For Si2CN4 (Aea2), the thickness of a film with (100) faces giving a minimum direct gap of 5.088 eV, within 0.004 eV, was sought. The runs used HSE06@PBE in GPAW. Before these calculations, all structures had been relaxed with PBEsol. Runs were available for 5.5, 8.3, 11 and 13.8 Å, and only for these.

A first run was made at 8.3 Å. It gave 5.127 eV.

A second run was made at 13.8 Å, because the value was too high and one run did not show the direction. This run gave 5.175 eV.

The last step went the wrong way, so 5.5 Å, on the other side, was run next. It gave 5.088 eV.

The result lay within the tolerance of the target, so no further runs were made.